The question here is the pressure at which In2CdGeO6 (P-6m2) attains a lattice parameter a of 3.501 Å, within 0.002 Å, and it is answered by calculations with MACE-MPA-0 in MACE. Runs could be performed at 0, 2.5, 5, 7.5 and 10 GPa and at no other settings.

At 0 GPa, the first run yields 3.518 Å. Here the value was too high, and pressure usually shortens the lattice parameters. The next setting chosen on that basis was 2.5 GPa, giving 3.509 Å.

A straight line through the last two runs reaches the target at about 4.7 GPa. The nearest available setting is 5 GPa, which gives 3.501 Å. Since this is within the tolerance of the target value, the search was complete after three runs.